### Finding the pressure at which HfSn3O6 (P4/mmm) reaches a set lattice parameter c

Aim: find the pressure at which the lattice parameter c of HfSn3O6 (P4/mmm) reaches 8.0258 Å, within 0.0040 Å. Calculations with PBEsol in GPAW 26.7.0 answer this. The choice of setting is limited to 0, 2, 4 and 6 GPa.

First run at 0 GPa. Result: 8.1111 Å. The value is too high. We know that pressure usually shortens the lattice parameters. So we move to 2 GPa. The result is 8.0820 Å. A straight line through the last two runs reaches the target at about 5.9 GPa. The nearest available setting is 6 GPa. It gives 8.0278 Å. The result is close enough to the target. No further run is needed.

Each run described above appears in the table, in the order in which it was made.

| pressure (GPa) | c (Å) |
|---|---|
| 0 | 8.1111 |
| 2 | 8.0820 |
| 6 | 8.0278 |